**Finding the biaxial strain in the (11-20) plane that gives Gd2O3 (P-3m1) the wanted mean nearest-neighbour distance**

The task here is to find the biaxial strain in the (11-20) plane at which Gd2O3 (P-3m1) has a mean nearest-neighbour distance of 2.2994 Å, allowing 0.0002 Å either way. The calculations use PBEsol in VASP. For this question, I am limited to -1.6, -0.8, 0, +0.8 and +1.6 %.

I start with a run at -0.8 % and obtain 2.2917 Å.

My result is too low at this point. Since stretching a crystal usually moves its atoms apart, the next setting should be 0 %. It gives 2.2989 Å.

Going in the same direction, I try +0.8 % next, since the last step did not go far enough. It gives 2.2994 Å.

With this I have reached 2.2994 Å within the tolerance, after three runs in all.